**Tuning the volume per atom of BaSe (rock salt) by pressure**

The target is a volume per atom of 31.3 Å³ for BaSe (rock salt), with a tolerance of 0.2 Å³. We vary the pressure and compute each setting with PBEsol in Quantum ESPRESSO 7.5. Runs are possible only at 0, 1.5, 3 and 6 GPa, and the search therefore stays within this set.

We begin with a run at 0 GPa. It gives 35.3 Å³. The current value is too high. Since pressure lowers the volume per atom, the search moves to 3 GPa, which gives 33.1 Å³. Drawing a straight line through the last two results, we expect the target at about 5.5 GPa. The run at 6 GPa, the nearest setting, yields 31.4 Å³. The result meets the target of 31.3 Å³ within the tolerance, so the search stops here.